# BaSrCa2Ti4O12 (I4/mmm): locating a target minimum direct gap as a function of biaxial strain in the (001) plane

A target minimum direct gap of 1.861 eV for BaSrCa2Ti4O12 (I4/mmm), within 0.005 eV, is approached by varying the biaxial strain in the (001) plane, with each run computed using PBE in the unnamed code. Calculations were restricted to 0, +1, +2 and +3 %.

A value of 1.875 eV results from the initial calculation at 0 %. The value from the first run at an extreme setting was found to be too high, which left settings on one side only. +1 % was taken next and gave 1.859 eV. This result is within the tolerance, so the search was concluded. The setting corresponding to exactly 1.861 eV is estimated by interpolation at roughly +0.88 %.